This search goes through 14 crystals that contain caesium looking for a volume per atom of 14.772 Å³ within 1.000 Å³. The volume per atom of each candidate comes from a separate PBEsol calculation in VASP.

To guide the choice, here is the known mean atomic mass of each candidate.

| candidate | structure | mean atomic mass (u) |
|---|---|---|
| Cs2Ge2BrCl5 | Cmmm | 67 |
| CsKAgSbCl6 | F-43m | 61 |
| Cs2ScTlCl6 | Fm-3m | 73 |
| Cs2AlAgF6 | Fm-3m | 51 |
| CsLaAu4O8 | I-4 | 85 |
| CsSe3Cl | R3m | 81 |
| Cs2BrClO6 | Cm | 48 |
| Cs2MoBr6 | Fm-3m | 93 |
| Cs3Bi2Br9 | P-3m1 | 110 |
| CsRbSCl6 | F-43m | 51 |
| Cs4Pb4Br11Cl | Pm | 114 |
| CsScNb2O7 | P4/mmm | 43 |
| Cs2AuSbI6 | P4/mmm | 135 |
| CsKInAgCl6 | F-43m | 61 |

Previous results for crystals that contain caesium show volume per atom mostly increasing with mean atomic mass, so the candidates are chosen with that in mind.

First up is CsRbSCl6. The calculation gives a volume per atom of 27.844 Å³. That is too high, so we move to a crystal with a lower mean atomic mass: CsScNb2O7, at 43 u. It gives 14.801 Å³. This crystal meets the target within the tolerance. The search took two runs in total.